Calculations with PBE, run in CP2K 2026.2, are used to find the share of Nb replaced by Zr that gives Ta3Nb3Sn2 (Pmm2) a lattice parameter b of 5.4654 Å within 0.0040 Å. The runs are restricted to the settings 0, 33.3, 66.7 and 100 %. Intermediate values cannot be computed.

At 0 %, the first calculation yields 5.3994 Å. The first value, obtained at the extreme setting, falls short of the target. Only one side is left open, and the next run, with 66.7 %, gives 5.4633 Å. The result lies within the tolerance of the target value, so the search is complete after two runs.